The task is to find out at which strain along [001] under uniaxial stress the minimum direct gap of VCoSi (half-Heusler) equals 1.664 eV, within 0.007 eV, using calculations with G0W0@PBE in VASP. A different method, PBE, was used earlier to relax the crystal structures. Only the settings 0, +1, +2 and +3 % can be used for the runs, so we have to pick from this list.

The first run, at +3 %, gives 1.612 eV. Here is what we know so far: the first run used the end of the range, and its value is too low. The remaining settings all lie on one side of it. Trying +1 % next, we get 1.719 eV. With a straight line through the two latest results, we expect the target near +2.0 %. The nearest setting we have is +2 %, and there we get 1.666 eV. This result is within the tolerance, and we are done after three runs.